# A crystal with a chosen formation energy from among crystals that contain palladium

Which of 12 crystals that contain palladium has a formation energy of −0.495 eV/atom, within 0.020 eV/atom? We calculate the formation energy one candidate at a time with r2SCAN in GPAW. Earlier calculations provide the following volumes per atom for the candidates.

```
candidate    structure  volume per atom (Å³)
SrPd2BiP          I4mm                  22.0
Pd3PtSiGe3        Imm2                  15.4
ZnCu2Pd        Heusler                  13.0
NiPdIrRuSi8       P2/m                  14.8
Ga7Pd3           Im-3m                  16.9
PdSe2             Pa-3                  20.3
Au2PdPt          P-6m2                  16.5
Ag2PdBr4        P4/mmm                  26.4
AlPd6BBi           P-6                  15.1
CsRbPdBr5F        Imm2                  32.1
Li2PdI6         I4/mmm                  36.7
PdSn              Pnma                  19.5
```

For crystals that contain palladium, earlier results suggest that the formation energy is mostly lower where the volume per atom is larger, and the search follows this trend. The first result, for AlPd6BBi, is −0.388 eV/atom. The result is above the target. Next is Ga7Pd3, with a larger volume per atom of 16.9 Å³, giving −0.446 eV/atom. A linear estimate from the last two points suggests a volume per atom near 18.4 Å³. Of those left, PdSn, at 19.5 Å³, comes closest and yields −0.508 eV/atom. This crystal fits the search, and no further candidates need to be checked.